**Exciton binding energy as a selection criterion for crystals of space group P2_1/c**

Among 9 crystals of space group P2_1/c we look for a crystal whose exciton binding energy is 1.331 eV to within 0.050 eV. Each candidate is calculated separately with HSE06+BSE, using VASP. All calculations used structures previously relaxed with HSE06+D3. Values of energy of the first bright exciton, known from earlier calculations, are as follows for each candidate.

```
candidate  first bright exciton (eV)
GeH3F                           5.40
HgH6C2                          4.50
SiH3F                           5.28
H3SeC4                          2.62
H4CN2O                          4.78
H4CSN2                          4.66
CdH6C2                          4.14
TeH4CN2                         3.13
H4C5                            3.15
```

Among crystals of space group P2_1/c, earlier results show a common trend: the higher the energy of the first bright exciton, the larger the exciton binding energy, in most cases. This trend directs the search. First, H3SeC4 is calculated, with an exciton binding energy of 0.855 eV. A candidate with a higher energy of the first bright exciton should bring the value up. The next one is H4C5, whose energy of the first bright exciton is 3.15 eV, and it gives 1.352 eV. Since this value is within the tolerance of the target, the crystal is the one sought, found after two runs.